Runs with PBE in VASP 6.6.1 were made to find the pressure at which TiMoN2 (R-3m) had a mean nearest-neighbour distance of 2.1229 Å, within 0.0010 Å. Calculations could be carried out only at 0, 3, 6 and 12 GPa.

A first calculation was made at 6 GPa. The result was 2.1099 Å. At this point the result was too low. It is known that pressure usually brings the atoms closer together. The search therefore moved to 3 GPa, which gave 2.1165 Å.

Following a straight line through the last two points, the target was expected at about 0.1 GPa. The next run, at 0 GPa, gave 2.1232 Å. The run at 0 GPa gave 2.1232 Å, which met the target of 2.1229 Å. The search took three runs.